### ScAlIn2O6 (R3): the biaxial strain in the (0001) plane at which a target strain normal to the plane is reached

For ScAlIn2O6 (R3), the biaxial strain in the (0001) plane is to be found at which the strain normal to the plane comes to 2.078 %, with a tolerance of 0.200 %. The runs are done with MACE-MPA-0+D3(BJ) in MACE. The runs are restricted to -2.4, -1.2, +1.2 and +2.4 %.

First, +2.4 % is tried. This gives −2.043 %. It is known that a crystal that is stretched in a plane usually gets thinner across it. With the current value too low, the search was therefore moved to −1.2 %, which gave 1.056 %.

About −2.4 % is obtained as a linear estimate from the last two runs. −2.4 % is the nearest setting available, and 2.139 % is found there. Since the tolerance is satisfied, the search stops at this point, after three runs.

The table below lists every run described above, in the order in which it was performed.

\begin{tabular}{lr}
\hline
strain (\%) & normal strain (\%) \\
\hline
2.4 & -2.043 \\
-1.2 & 1.056 \\
-2.4 & 2.139 \\
\hline
\end{tabular}